# TiSiGe (F222): adjusting share of Ti replaced by Nb to reach a given lattice parameter b

The task in this entry is to find the share of Ti replaced by Nb at which the lattice parameter b of TiSiGe (F222) comes to 8.4770 Å, with a tolerance of 0.0008 Å. I use PBE in Quantum ESPRESSO. I can only run calculations at the following settings: 0, 8.33, 12.5 and 25 %.

A first calculation at 12.5 % yields 8.4727 Å. The value is below the target. A single run does not tell me the direction, so I try 8.33 % next and get 8.4642 Å. The direction was wrong. At 25 %, on the opposite side, the result is 8.4772 Å. The result falls inside the tolerance, and I stop the search at this point.